Target: an effective electron mass of 0.74 mₑ, within 0.03 mₑ. Candidates: 8 crystals that contain nitrogen. Method: MS1 in VASP 6.6.1, one candidate per run. The table lists the band gap of every candidate, taken from earlier calculations.

```
candidate        band gap (eV)
SiGe3N4O2 (P1)             3.8
BeGeN2 (I-42d)             3.7
TiZnN2 (I-42d)             2.0
LiN3 (R-3m)                4.1
KN3 (R-3m)                 4.6
MgTiN2 (I-42d)             2.6
Mg3BN3 (P4/mmm)            0.6
MgGeN2 (I-42d)             3.1
```

Among crystals that contain nitrogen, a larger band gap has mostly gone with a larger effective electron mass in earlier results. The search uses this as a guide. The search starts with MgTiN2, which gives 0.85 mₑ. This is too high, so the next candidate has a smaller band gap: TiZnN2, with 2.0 eV. It gives 0.73 mₑ. The search ends with this crystal.